For CaSe (rock salt), we vary the share of Ca replaced by Pb and calculate the band gap with PBE in GPAW 26.7.0 until it meets 2.096 eV, within 0.090 eV. Our setup supports runs at 0, 50, 75 and 100 % only.

Starting at 50 %, the calculation gives 0.690 eV. Too low, and with only one run the right direction is unclear, so we probe 100 %, which returns 0.377 eV.

Since the last step led away from the target, the next run goes to the opposite side, at 0 %, and returns 2.105 eV. With the result inside the tolerance around the target of 2.096 eV, the search finishes after three runs.

For reference, the following table lists the runs described above in chronological order.

| share replaced (%) | band gap (eV) |
|---|---|
| 50 | 0.690 |
| 100 | 0.377 |
| 0 | 2.105 |